The goal is the pressure at which SiO2 (P4_32_12) has a volume per atom of 11.1 Å³, to within 0.1 Å³. Each run uses PBEsol in VASP. The available settings are 2.5, 5, 7.5 and 10 GPa. No others can be computed.

We start at 10 GPa and get 10.7 Å³. The result is too low, and pressure lowers the volume per atom. So 5 GPa is the next setting. It yields 11.8 Å³.

A straight line through the last two results points to 8.2 GPa. The nearest setting we can use is 7.5 GPa. It gives 11.1 Å³. This meets the target, 11.1 Å³, within the tolerance. The search took three runs.

All runs described above appear below, in order.

| pressure (GPa) | volume per atom (Å³) |
|---|---|
| 10 | 10.7 |
| 5 | 11.8 |
| 7.5 | 11.1 |